Using PET-OMAD-S in UPET 0.3.1, we look for the pressure that brings the entropy at 298 K of Nb (bcc) to 35.19 J/(K·mol of atoms), within 0.10 J/(K·mol of atoms). Calculations are available at 0, 2, 4, 6 and 8 GPa and at no other settings.

As a starting point, we take 0 GPa. The result is 37.33 J/(K·mol of atoms). The first run used a setting at one end of the range, and its value came out too high. Only settings on one side remain, so the next run uses 2 GPa. It gives 36.80 J/(K·mol of atoms). The last two runs define a straight line, which crosses the target at about 8.1 GPa. At 8 GPa, the nearest available setting, the result is 35.23 J/(K·mol of atoms). With this result close enough to 35.19 J/(K·mol of atoms), the search ends after three runs.